## Finding the biaxial strain in the (111) plane that gives Ti (fcc) a target product of resistivity and mean free path

For Ti (fcc), we look for the biaxial strain in the (111) plane that gives a product of resistivity and mean free path of 5.464 ×10⁻¹⁶ Ω m² within 0.010 ×10⁻¹⁶ Ω m², using optB86b-vdW calculations in VASP. Runs are possible only at -0.8, 0, +0.8 and +1.6 %, and the search therefore stays within this set.

We start at 0 % and obtain 5.306 ×10⁻¹⁶ Ω m².

We are below the target and do not yet know the direction, so we probe +0.8 %. The result is 5.363 ×10⁻¹⁶ Ω m².

A straight line through the last two runs reaches the target at about +2.22 %. The nearest available setting is +1.6 %, and it gives 5.467 ×10⁻¹⁶ Ω m².

This lies within the tolerance, and the search ends after three runs.